We searched 10 crystals of space group C2/m for one with a formation energy of -0.6660 eV/atom, to within 0.1000 eV/atom. Candidates were calculated one after the other with PBEsol in VASP. Below, the candidates are listed together with their mean nearest-neighbour distance from earlier calculations.

| candidate | mean nearest-neighbour distance (Å) |
|---|---|
| Al4Ir3 | 2.511 |
| BaSrO4 | 1.841 |
| Al5Cu | 2.746 |
| FeCo6Pt7 | 2.622 |
| BaW2O6 | 1.993 |
| VMnAlB2 | 2.014 |
| NbVC2 | 2.104 |
| HfTi | 2.933 |
| Sc4GeO8 | 1.969 |
| WMoSi4 | 2.592 |

Earlier results for crystals of space group C2/m show that those with a larger mean nearest-neighbour distance mostly have a higher formation energy. We use this to guide the choice of candidates.

Starting with Sc4GeO8, we obtain a formation energy of -3.1318 eV/atom. This is below the target, so we turned to Al5Cu, whose mean nearest-neighbour distance of 2.746 Å is larger. Its result is -0.0264 eV/atom. A linear estimate from the last two results places the target near a mean nearest-neighbour distance of 2.586 Å. The closest remaining candidate is WMoSi4, at 2.592 Å, which gives -0.5263 eV/atom. A straight line through the last two results puts the target at a mean nearest-neighbour distance of about 2.549 Å. Of the candidates left, Al4Ir3 comes nearest (2.511 Å), and it gives -0.4549 eV/atom. The result for Al4Ir3 moved away from the target, against the rule of thumb, so the mean nearest-neighbour distance is not all that matters here. The search continues nonetheless. Since the result is too high, we moved to a smaller mean nearest-neighbour distance and calculated VMnAlB2 (2.014 Å), obtaining -0.6010 eV/atom. This crystal therefore meets the requirement, and no further candidates need to be calculated.